We want the thickness of a film with (10-11) faces at which As3P (R-3m) has a mean nearest-neighbour distance of 2.4053 Å. A deviation of up to 0.0010 Å is acceptable. The calculations use PBEsol in GPAW. The calculations are limited to the settings 5.4, 10.8, 16.2 and 21.7 Å.

Step 1: run at 10.8 Å. The value is 2.4021 Å. The result is below the target. To learn which way the value moves, we run at 16.2 Å. This gives 2.4047 Å. The tolerance is met. The search took two runs.